## Which biaxial strain in the (100) plane gives KAg2PS4 (I-42m) the minimum direct gap we want

The question here is at which biaxial strain in the (100) plane the minimum direct gap of KAg2PS4 (I-42m) reaches 1.68 eV, within 0.01 eV. We answer it with PBEsol calculations in GPAW. Only a fixed set of settings is available for runs, namely 0, +1, +2 and +3 %.

At 0 %, the first calculation gives 1.65 eV. The first run already used the setting at one end of the range, and the result came out too low. That leaves only the settings on one side, so the next run uses +2 %, which gives 1.78 eV. The target lies between the results at 0 % and +2 %, so we try +1 %, which lies between them. It gives 1.72 eV. This search finishes without a setting inside the tolerance. The closest result is 1.65 eV, from 0 %. The target of 1.68 eV falls between the results of the neighbouring settings 0 % and +1 %, and a straight-line estimate places it near +0.4 %.

Every run from the steps above, in order:

```
strain (%)  minimum direct gap (eV)
0                              1.65
2                              1.78
1                              1.72
```